The search covers 16 crystals that contain indium, looking for an effective hole mass of 1.1 mₑ with a tolerance of 0.1 mₑ. Each candidate is calculated separately with mBJ in VASP 6.6.1. The crystal structures had been relaxed beforehand with PBEsol.

The following table collects the band gap of each candidate from earlier calculations.

| candidate | band gap (eV) |
|---|---|
| In4Sb3P (P-43m) | 0.442 |
| In2CdS4 (spinel) | 2.756 |
| InAlSb2 (P-4m2) | 1.192 |
| Ga2InN3 (R3) | 1.982 |
| Al3InAs2P2 (Pmm2) | 1.855 |
| MgAlInO4 (R3m) | 4.608 |
| YAlInN3 (P3m1) | 2.508 |
| Ga2InSb3 (R3) | 0.328 |
| Al3InCd2Se8 (C2) | 2.672 |
| GaInP2N4O2 (P1) | 4.094 |
| AlIn2As3 (Cm) | 1.226 |
| Li2InBiS4 (C2/m) | 2.181 |
| InHF2 (P4/mmm) | 4.859 |
| GaIn2BAs4 (I-4) | 1.251 |
| AlInSe3 (R-3c) | 0.715 |
| AlGa3In2P6 (Cm) | 2.054 |

For crystals that contain indium, earlier results link a larger band gap with a larger effective hole mass in most cases, which indicates where to look next.

Calculation starts with Ga2InN3, whose effective hole mass comes out at 0.5 mₑ. The value is too low, which points to a larger band gap. The next candidate, In2CdS4 at 2.756 eV, gives 1.1 mₑ. This crystal is the one sought, which ends the search after two runs.